Target maximum zone-centre phonon frequency without LO shift for HfCo2Si2 (I4/mmm): scan of pressure

Which pressure gives HfCo2Si2 (I4/mmm) a maximum zone-centre phonon frequency without LO shift of 552 cm⁻¹ within 2 cm⁻¹? Runs with PBEsol in Quantum ESPRESSO answer this. Of all settings, only 0, 2, 4 and 6 GPa can be used for runs.

Starting at 0 GPa, the result is 538 cm⁻¹. Since the first run, at an extreme setting, fell short, the remaining candidates all lie on one side. 4 GPa gives 556 cm⁻¹. The runs at 0 GPa and 4 GPa bracket the target. Next, 2 GPa between them, giving 547 cm⁻¹. No setting meets the target of 552 cm⁻¹. The neighbouring settings 2 GPa and 4 GPa bracket it, but neither is within tolerance. Closest is 4 GPa with 556 cm⁻¹. A linear interpolation reaches the target at about 3.1 GPa.

The runs described above, in order:

```
pressure (GPa)  max. phonon at Γ, no LO shift (cm⁻¹)
0                                                538
4                                                556
2                                                547
```